This search looked for the biaxial strain in the (0001) plane at which Al3AsP2 (P3m1) had a band gap of 1.847 eV, within 0.010 eV. All runs used HSE06@PBE in GPAW. The calculations started from crystal structures that had been relaxed with PBEsol. Runs could be carried out only at -2.4, -1.6, -0.8 and 0 %.

A first run was made at 0 %. It gave 2.028 eV. The opening run sat at one end of the range of settings, and its result was too high. That left settings on one side only, and the run at -0.8 % that followed gave 1.948 eV. A linear estimate from the last two runs put the target at about -1.81 %, so we ran at -1.6 %, the closest setting available. It gave 1.854 eV. This met the requirement, and no further runs were made.